This workflow looks for the biaxial strain in the (010) plane that brings the density of WMoO6 (Pmm2) to 5.395 g/cm³, with a tolerance of 0.007 g/cm³. The calculations use PET-OMat-S in UPET 0.3.1. No run can be made at settings other than 0, +0.5, +1 and +1.5 %.

At 0 %, the first calculation gives 5.445 g/cm³.

Because stretching a crystal usually lowers its density, and the value so far is too high, the workflow moves to +1 %. This run gives 5.353 g/cm³.

The last two results define a straight line that reaches the target at about +0.54 %. Since the closest setting available is +0.5 %, the next run uses it and gives 5.399 g/cm³.

The search is complete after three runs, because this value is within the tolerance.